Finding the biaxial strain in the (0001) plane at which ZrSn4S10 (P-3m1) reaches a given in-plane stress

At which biaxial strain in the (0001) plane does the in-plane stress of ZrSn4S10 (P-3m1) reach -2.536 GPa, within 0.200 GPa? Calculations with PBE+D3(BJ) in VASP answer this. The possible settings are -1.6, -0.8, +0.8 and +1.6 %, and no others.

A first calculation at -0.8 % yields -1.249 GPa.

Because more stretching needs more tensile stress, a result that is too high points to -1.6 %. That run gives -2.586 GPa. That matches -2.536 GPa within tolerance, so the search stops here, after two runs.